## The maximum atomic spin moment of films that contain oxygen: locating a target value

We have 10 films that contain oxygen. We look for one with a maximum atomic spin moment of 6.6 μB, within 0.1 μB. Each candidate is calculated separately with r2SCAN, using the unnamed plane-wave code. The crystal structures were relaxed beforehand with PBE.

Start with what is known. Earlier calculations give the following densities of states near the Fermi level for the candidates.

```
candidate         crystal structure                     film  DOS within 0.2 eV of the Fermi level (states/eV per atom)
Cu3SO2(101)                       –    8 Å, S at the surface                                                       0.30
BaSrCuO3(100)                  Pmmn                    7.4 Å                                                       0.20
Cu3SeO2(101)                      –   8 Å, Se at the surface                                                       0.33
LiLaVO4(100)                 P4/nmm                    3.8 Å                                                       0.24
TiNbO4(100)                   I-4m2                    5.9 Å                                                       0.19
Li2CrO3(010)                     Cc                   12.7 Å                                                       0.27
Fe2TeO6(001)               P4_2/mnm                   17.9 Å                                                       0.31
Mg3Zn4Cu2O9(010)                  –  15 Å, Cu at the surface                                                       0.09
SrEuO2(110)                  P4/mmm                   10.3 Å                                                       0.43
TiV3O8(001)                    Immm                    9.8 Å                                                       0.33
```

What do earlier results tell us? For films that contain oxygen, the maximum atomic spin moment is mostly larger when the density of states near the Fermi level is higher. We pick candidates with this in mind.

Start with TiNbO4(100). Its maximum atomic spin moment is 0.2 μB. The result lies below the target. So we turn to SrEuO2(110), which has a higher density of states near the Fermi level of 0.43 states/eV per atom. Its value is 6.6 μB. This crystal meets the target of 6.6 μB. We stop after two runs.